## Search over pressure for a target mean nearest-neighbour distance of W5Mo2N7 (P-6m2)

The aim was to find the pressure at which the mean nearest-neighbour distance of W5Mo2N7 (P-6m2) reached 2.1672 Å, within 0.0004 Å. Each run was a MACE-MPA-0 calculation in MACE. Only 0, 2, 4 and 6 GPa were available as settings for the runs.

The first calculation was done at 2 GPa and gave 2.1643 Å. The value so far was too low. Since pressure usually brings the atoms closer together, the next run used 0 GPa, which gave 2.1673 Å. That value was close enough to 2.1672 Å, and the search stopped there, having taken two runs.